The task is to find the biaxial strain in the (110) plane at which the volume per atom of GaCuS2 (I-42d) reaches 17.328 Å³, to within 0.040 Å³. Calculations with LDA in SIESTA 5.4.2 are used to answer it. The settings that can be calculated are -3.6, -2.4, -1.2 and 0 %. Values in between cannot be run.

Starting at 0 %, the value obtained is 18.061 Å³. It is known that stretching a crystal usually gives it more volume. As the present value is too high, the next run uses -2.4 %, which returns 17.550 Å³. The last two runs, joined by a straight line, point to about -3.4 %. The run at -3.6 %, the nearest available, gives 17.306 Å³. This is within tolerance of the target, so the search ends after three runs.